The share of Cd replaced by Mg is sought at which LaCd4 (I4/mmm) has a volume per atom of 26.34 Å³ within 0.10 Å³. Each run is a PBEsol calculation in SIESTA. The choice of setting is restricted to 0, 37.5, 62.5, 87.5 and 100 %.

A first run at 100 % yields 26.95 Å³.

The first run used an extreme setting and gave a value that is too high, which leaves settings on one side only. The next is 87.5 %, giving 26.34 Å³.

At 87.5 %, 26.34 Å³ meets the target of 26.34 Å³, after two runs.